In this example we ask which of 9 crystals of space group R3m that contain nitrogen has a density of states near the Fermi level of 1.2 states/eV per atom, within 0.1 states/eV per atom. The density of states near the Fermi level is calculated for one candidate at a time, using WC in Quantum ESPRESSO. It should be mentioned that the crystal structures were taken from an earlier relaxation with PBE. The table below gives the mean atomic mass of each candidate, which is known in advance.

| candidate | mean atomic mass (u) |
|---|---|
| HfTiCN | 63.1 |
| GaInAsN | 68.4 |
| ZrNbCN | 52.5 |
| ZrTaCN | 74.5 |
| ZrMoCN | 53.3 |
| Ga3CoN | 56.4 |
| Fe3CoN | 48.1 |
| ZrHfCN | 73.9 |
| HfVCN | 63.9 |

Within crystals of space group R3m that contain nitrogen, earlier results show that the density of states near the Fermi level is mostly lower when the mean atomic mass is higher. This observation guides the choice that follows. A first calculation is made for Ga3CoN. The result is 0.7 states/eV per atom. The result lies below the target. We therefore turn to Fe3CoN, which has a lower mean atomic mass of 48.1 u, and obtain 1.2 states/eV per atom. This is the crystal we were looking for, and the search ends here after two runs.